In search of the right pressure: the shortest interatomic distance of ZrSiO4 (I4_1/amd)

Using r2SCAN in the unnamed plane-wave code, I looked for the pressure at which the shortest interatomic distance of ZrSiO4 (I4_1/amd) equals 1.614 Å to within 0.002 Å. The settings available to me were limited to -1, 0, 3, 7, 15, 30, 50 and 100 GPa.

At 0 GPa, the result is 1.624 Å.

So far the value was too high. It is well established that pressure usually brings the atoms closer together, so the next setting to try was 30 GPa, and it gave 1.582 Å.

A straight line through the last two runs reaches the target at about 7.1 GPa. The nearest setting available is 7 GPa, and it gives 1.613 Å.

This is within the tolerance, so the search is over.

The table below lists every run I have just described, in the order in which I carried them out.

| pressure (GPa) | shortest distance (Å) |
|---|---|
| 0 | 1.624 |
| 30 | 1.582 |
| 7 | 1.613 |